Goal: find the pressure that gives AlGa2Sb3 (Imm2) a change in volume per atom of -6.93 %, to within 0.30 %. Method: PET-MAD-S 1.6+D3(BJ) in UPET. Runs are possible only at 1.5, 3, 4.5 and 6 GPa.

We start at 6 GPa. The result is -8.89 %. As the first run was made at an end of the range and fell short, there is just one direction left to explore. Trying 3 GPa gives -5.01 %. The linear estimate from the last two runs is about 4.5 GPa. We take 4.5 GPa, the closest available setting. The result is -7.06 %. The result lies within the tolerance, so the search is over.